## Finding the biaxial strain in the (0001) plane that gives ZnS (R3m) the wanted density

The goal is a density of 3.96 g/cm³ for ZnS (R3m), within 0.01 g/cm³. We change the biaxial strain in the (0001) plane and calculate the density with PET-MAD-S 1.6, using UPET 0.3.1. The available settings are 0, +1.5, +3 and +4.5 %. No other values can be used.

The first run is at 0 %. It gives 4.13 g/cm³.

The current value is too high. Because stretching a crystal usually lowers its density, the next setting is +3 %. This run gives 3.96 g/cm³. This is close enough to 3.96 g/cm³. We stop after two runs.